### Finding the biaxial strain in the (11-20) plane that gives Al2SbAs (R3m) the wanted in-plane stress

We want to find the biaxial strain in the (11-20) plane at which Al2SbAs (R3m) has an in-plane stress of −2.6 GPa, within 0.2 GPa. The runs are done with PBE in VASP. Keep in mind that calculations are available only at -2, -1, +1 and +2 %, so the answer has to be one of these settings.

We start at +2 % and obtain 2.3 GPa. So far the result is too high. Recall that more stretching needs more tensile stress. Following that, we try +1 % next and obtain 1.2 GPa. A straight line through the last two runs reaches the target at about −2.5 %. The nearest available setting is −2 %, which gives −2.5 GPa. That is within the tolerance, which ends the search after three runs.